Question: at which biaxial strain in its plane does the band gap of HfSeS (single layer) reach 1.05 eV, within 0.02 eV? Answered with PBE calculations in GPAW. Calculations can be done at 0, +0.75, +1.5 and +2.25 % only.

Initial setting 0 % gives 0.84 eV.

The first run used a setting at one end of the available range, and its value came out too low. Only settings on one side remain, so the next run uses +0.75 %. It gives 0.93 eV.

The last two points put the target near +1.75 % on a straight line. Run at +1.5 %, the nearest available, gives 1.02 eV.

Right direction, not far enough. Next at +2.25 %: 1.10 eV.

No setting meets the tolerance. The target of 1.05 eV lies between the results for +1.5 % and +2.25 %, two neighbouring settings, but neither is close enough. The closer one is +1.5 %, at 1.02 eV. A straight line between the two results reaches 1.05 eV at about +1.78 %.